This section searches 10 crystals of space group P3m1 for a minimum optical phonon frequency of 53.27 cm⁻¹ within 2.00 cm⁻¹. Each candidate is calculated in turn with PET-OMAD-S in UPET 0.3.1. Earlier calculations give the bulk modulus of each candidate, as the following table lists.

```
candidate   bulk modulus (GPa)
GeSn4C                   54.35
Zn3Hg3TeS5               60.39
GaAlAs2                  67.83
Si5Ge2SnC4              129.46
Al6SbAs4P                66.39
GaIn2SbP2                55.66
HfTa4WC6                302.73
Ge7C                     75.37
InCuAgPd                115.08
Mg4TeSe2S                44.86
```

Among crystals of space group P3m1, a higher bulk modulus mostly goes with a higher minimum optical phonon frequency, according to earlier results. The search uses this to pick the next candidate.

Our first calculation, for Mg4TeSe2S, gives a minimum optical phonon frequency of 25.99 cm⁻¹.

The value falls short of the target, so we move to Si5Ge2SnC4, whose bulk modulus of 129.46 GPa is higher. It gives 52.45 cm⁻¹.

We reach the target with Si5Ge2SnC4, at 52.45 cm⁻¹, after two runs.